## Screening crystals that contain nitrogen by band gap

Which of 11 crystals that contain nitrogen has a band gap of 2.603 eV, to within 0.100 eV? The band gap is calculated with r2SCAN in the unnamed code, one candidate at a time.

Each candidate has a known mean nearest-neighbour distance from earlier calculations. They are as follows.

| candidate | mean nearest-neighbour distance (Å) |
|---|---|
| Hf2CrWN2 (P4mm) | 2.18 |
| ScAlIn4N6 (P3m1) | 2.07 |
| ZrNb2CN2 (I4/mmm) | 2.20 |
| ScAl2B2N5 (R3m) | 1.72 |
| Ti3Mo3C2N4 (P-3m1) | 2.16 |
| Ga3AlN4 (R3m) | 1.92 |
| HfZnGa2N4 (I-42m) | 1.98 |
| Ca4GeN4 (P2_1/c) | 2.11 |
| ZrHfTi2N4 (Pmmm) | 2.20 |
| YScAl2N4 (P4/mmm) | 2.14 |
| Li2Pt3SN8 (R-3m) | 1.90 |

Earlier results for crystals that contain nitrogen show that those with a larger mean nearest-neighbour distance mostly have a smaller band gap. This guides the choice here, though the rule is drawn from crystals that contain nitrogen only.

1. The search starts with Ca4GeN4, whose band gap comes out at 1.840 eV.
2. Below the target, so the search moves to a smaller mean nearest-neighbour distance. HfZnGa2N4, with 1.98 Å, gives 2.599 eV.

This is the crystal in question, and the search ends.